At what pressure does Si3SnO8 (R3m) have a lattice parameter c of 27.3609 Å, within 0.0200 Å? Calculations with PET-OMat-S in UPET answer this. Of all possible settings, only 0, 2.5, 5 and 7.5 GPa are covered by calculations.

At 0 GPa, the starting point, the result is 27.5959 Å. At this point the value is too high. From physics, pressure usually shortens the lattice parameters, so 2.5 GPa comes next, with a result of 27.4741 Å. The last two runs, joined by a straight line, point to roughly 4.8 GPa. 5 GPa is the closest setting available and yields 27.3675 Å. Here the result is close enough to 27.3609 Å to fall within the tolerance, which ends the search.